The aim is to find the strain along [010] under uniaxial stress at which AlGaIn2As2N2 (P2) has a transverse strain of 0.6 %, within 0.1 %. Method: MACE-MPA-0 in MACE. Calculations can be done at -1.6, -0.8, +0.8 and +1.6 % and at no other setting.

A run at +1.6 % yields -0.6 %. The value so far is too low. Since a crystal that is stretched in one direction usually shrinks across it, the next setting is +0.8 %. It gives -0.3 %. A straight line through the two latest runs points to about -1.60 %. The run at -1.6 %, closest to it, gives 0.6 %. That result is close enough to 0.6 %. The search stops after three runs.